The question was at which biaxial strain in the (10-10) plane the mean nearest-neighbour distance of Si5SnC6 (P3m1) reached 1.8984 Å, within 0.0020 Å. We answered it with PET-MAD-S 1.6 calculations in UPET 0.3.1. Runs were possible only at -1.5, -0.75, 0, +0.75 and +1.5 %.

First we tried +1.5 %. That gave 1.9193 Å. So far the result was too high. It is known that stretching a crystal usually moves its atoms apart. That pointed to 0 % as the next setting. The run gave 1.8996 Å. This lay within the tolerance of the target, so we stopped.